We look for a crystal with a minimum direct gap of 1.624 eV, give or take 0.100 eV, among 15 crystals of three elements. The minimum direct gap is computed for one candidate after another, with PBEsol in GPAW. For each candidate, the formation energy from earlier calculations is as follows.

```
candidate          formation energy (eV/atom)
SrTiO3 (I4/mcm)                        -3.237
Mg3CdF8 (Pmmm)                         -3.139
Ca2AsBr (R-3m)                         -1.616
Rb2SnCl6 (Fm-3m)                       -1.572
Zr3SiO8 (Pmm2)                         -3.132
NaBeSb (P6_3/mmc)                      -0.177
CsInTe3 (P2_1/c)                       -0.533
ZnAg2O4 (I4_1/a)                       -0.404
Na2Ag3Cl5 (C2/m)                       -0.990
Mg2TiO4 (I-42d)                        -2.842
TiZnO3 (R3c)                           -2.421
ZnHgS2 (P-4m2)                         -0.508
Si3Bi4O12 (I-43d)                      -2.037
Hf2GeO6 (C222)                         -2.639
AgBiO2 (R-3m)                          -0.596
```

Past results for crystals of three elements point the way: a higher formation energy has mostly come with a smaller minimum direct gap, and the choice follows from that.

Our first calculation is for Hf2GeO6 and gives 4.585 eV. Being too high, this points towards a higher formation energy. The candidate NaBeSb, with a formation energy of -0.177 eV/atom, gives 1.571 eV. That matches the target of 1.624 eV, and the search ends after two runs.